Identification of a crystal of prescribed minimum direct gap among crystals that contain gallium

The question is which of 11 crystals that contain gallium has a minimum direct gap of 1.4 eV, within 0.1 eV. Candidates were calculated one after another with r2SCAN+rVV10 using VASP 6.6.1. The geometries were taken from an earlier relaxation with PBEsol. Each candidate's mean atomic mass, known beforehand, is shown below.

```
candidate  structure  mean atomic mass (u)
ScGaO3      P6_3/mmc                  32.5
Al5GaAs6        Pmm2                  54.5
GaInO3      P6_3/mmc                  46.5
Zn3GaInO6        R3m                  43.3
Ga3Sb2P        I-4m2                  80.6
GaAlP2           R3m                  39.7
Al4GaInN6       P3m1                  31.4
GaAlN2          P3m1                  31.2
LuScGa2O6      P-3m1                  45.5
Ga3InO6           Cm                  42.0
AlGa4As4P      I-4m2                  63.7
```

For crystals that contain gallium, earlier results indicate that the minimum direct gap is mostly smaller where the mean atomic mass is higher. This was taken into account when the candidates were chosen. For GaAlP2, the first candidate, the calculation gave 2.3 eV. This result is too high, so a candidate with a higher mean atomic mass was taken next: Al5GaAs6, with a mean atomic mass of 54.5 u. It gave 1.7 eV. According to a linear estimate, a mean atomic mass of about 61.9 u is required. The nearest candidate left is AlGa4As4P, at 63.7 u, which gave 1.4 eV. This crystal was therefore identified as the one sought, after three runs.